## Selection of films with (100) faces by surface energy

Which of 15 films with (100) faces has a surface energy of 1.4 J/m², within 0.1 J/m²? The surface energy is calculated for one candidate at a time with PBE in VASP.

Earlier calculations give the mean nearest-neighbour distance of each candidate. They are listed below.

| candidate | crystal structure | film | mean nearest-neighbour distance (Å) |
|---|---|---|---|
| LiNiP(100) | P4/nmm | 5.6 Å | 2.32 |
| FeNi6(100) | C2/m | 8.2 Å | 2.44 |
| Y2Si3N4O3(100) | P-42_1m | 3.8 Å | 1.78 |
| Te5Se(100) | C2 | 5.8 Å | 2.97 |
| AlIn2AsP2(100) | Imm2 | 6.2 Å | 2.45 |
| Mg3Zn2O5(100) | C2/m | 4.4 Å | 1.91 |
| MgGeO3(100) | C2/m | 11.6 Å | 1.88 |
| BaCuSbF(100) | P4/nmm | 4.5 Å | 2.57 |
| NbVO4(100) | I-4m2 | 7.8 Å | 1.91 |
| PtRuO4(100) | Cmmm | 6.4 Å | 1.96 |
| Si3GeC2(100) | I-4m2 | 4.9 Å | 1.96 |
| ZrO2(100) | P4_2/nmc | 9.1 Å | 2.07 |
| TaCrO4(100) | Cmmm | 9.8 Å | 1.93 |
| Al3Ga2Sb4As(100) | Imm2 | 8.7 Å | 2.62 |
| MgSiN2(100) | Pna2_1 | 8.0 Å | 1.77 |

Among films with (100) faces, those with a larger mean nearest-neighbour distance mostly have a lower surface energy. The search uses this as a guide. The search starts with LiNiP(100). The result is 0.9 J/m². Too low. ZrO2(100) is chosen next for its smaller mean nearest-neighbour distance of 2.07 Å. The result is 1.3 J/m². This crystal is the one sought. The search ends.